Selecting crystals that contain zinc by their density

We sought the crystal among 8 crystals that contain zinc whose density is 4.890 g/cm³, within 0.200 g/cm³. The density was calculated for one candidate at a time with PET-MAD-S 1.6 in UPET.

The candidates and their known mean atomic mass are listed below.

```
candidate     structure  mean atomic mass (u)
ZnCu3Pd2          P-3m1                  78.1
Mg3ZnIn2           Amm2                  61.3
Zn4CdSe4S          Imm2                  72.2
ZrZn2Cu4GeS8       Amm2                  50.3
Zn3Cd2SeS4           Cm                  62.8
HfVZn6           P4/mmm                  77.7
ScZn2Au         Heusler                  93.2
Zn4CdS5             R3m                  53.4
```

For crystals that contain zinc, earlier results indicate that the density is mostly higher where the mean atomic mass is higher. The choice of candidates follows this trend. ScZn2Au was calculated first and gave a density of 9.624 g/cm³. Since the value was above the target, we chose a crystal with a lower mean atomic mass. The choice was Mg3ZnIn2, at 61.3 u, which gave 4.801 g/cm³. It is therefore the crystal that was looked for. The search required two runs.